A target maximum zone-centre phonon frequency without LO shift among crystals that contain bismuth

The search covers 11 crystals that contain bismuth, looking for a maximum zone-centre phonon frequency without LO shift of 225 cm⁻¹ give or take 10 cm⁻¹. Each candidate is calculated in turn, with LDA in CP2K 2026.2. From earlier calculations, the candidates have the following values of mean nearest-neighbour distance.

```
candidate	structure	mean nearest-neighbour distance (Å)
MnBi2Te2Se2	R-3m	2.84
Ca4Bi2O	I4/mmm	2.65
Ca6BiSbN2	Fm-3m	2.59
InBiSe3	C2/m	2.75
TiCo2Bi	Heusler	2.63
Ni3Sn2Bi2	Cm	2.59
NiBi	NiAs type	2.61
CuBiTe2	R3m	2.67
Bi2Sb2Te5Se	Pm	2.95
AlGa2InBi2As2	Pm	2.53
Bi2SeO2	I4/mmm	2.50
```

For crystals that contain bismuth, earlier results link a larger mean nearest-neighbour distance with a lower maximum zone-centre phonon frequency without LO shift in most cases. That trend steers the choice of candidate.

The first candidate is MnBi2Te2Se2, with a maximum zone-centre phonon frequency without LO shift of 175 cm⁻¹. Too low. The next candidate should have a smaller mean nearest-neighbour distance, so InBiSe3 (2.75 Å) is tried. It gives 194 cm⁻¹. Linear estimate from the last two results: a mean nearest-neighbour distance of about 2.60 Å. The closest remaining candidate is NiBi, at 2.61 Å. It gives 227 cm⁻¹. This crystal is the one sought. The search is complete after three runs.